The target is a volume per atom of 12.47 Å³ for Co2NiSi6 (P-3m1), with a tolerance of 0.02 Å³. The setting varied is pressure. Each run is a PBEsol calculation in VASP 6.6.1. No setting other than 0, 2, 4, 6 and 8 GPa is open for a run.

At 0 GPa, the first result is 12.60 Å³.
The last result was too high. The choice of the next setting follows from the fact that pressure lowers the volume per atom. That setting is 2 GPa. It yields 12.47 Å³.
That is within the allowed distance from 12.47 Å³. The search is complete.